Which of the 10 crystals of four elements has a longitudinal speed of sound of 5.666 km/s, to within 0.100 km/s? The longitudinal speed of sound is calculated for one candidate at a time with PET-MAD-S 1.6 in UPET. Each candidate's volume per atom has already been calculated. The values are summarised in the table below.

| candidate | structure | volume per atom (Å³) |
|---|---|---|
| Zr3HfTiN5 | Cm | 11.581 |
| ScAlGa2N4 | Pm | 11.853 |
| LiAl2AgS4 | I-4 | 20.607 |
| AlGa2As2P | P1 | 21.994 |
| ZnGaCuSb2 | Pmmm | 21.207 |
| MgCdTeSe | P3m1 | 31.072 |
| BaIn2AgIr | I4mm | 25.115 |
| Ru2SnSeS2 | Pc | 17.902 |
| Ga6SbPSe4 | C2/m | 20.237 |
| Sc4Cu4Se7S | Imm2 | 23.734 |

The choice of candidate is guided by earlier results for crystals of four elements: in these, the volume per atom and longitudinal speed of sound mostly move in opposite directions, so a larger volume per atom points to a lower longitudinal speed of sound. First, Sc4Cu4Se7S is calculated, giving 4.197 km/s. Too low. The next choice is Ru2SnSeS2, whose volume per atom of 17.902 Å³ is smaller, and it yields 5.638 km/s. This crystal meets the target of 5.666 km/s, which concludes the search after two runs.